## Band gap of Cs4Sb3P3 (Cm) as a function of share of P replaced by As

This search determines the share of P replaced by As that brings the band gap of Cs4Sb3P3 (Cm) to 0.90 eV (tolerance 0.01 eV). Each run is an HSE06@PBE calculation in GPAW 26.7.0. The structures had been relaxed with PBE before these calculations. Runs are available only at 0, 33.3, 66.7 and 100 %.

A first calculation at 0 % yields 0.97 eV. The first result, obtained at the outermost setting, exceeds the target. All remaining settings therefore lie in one direction, and the next run, with 66.7 %, gives 0.86 eV. A straight line through the last two runs reaches the target at about 42 %. The nearest available setting, 33.3 %, gives 0.90 eV. The value falls inside the tolerance, and the search ends here.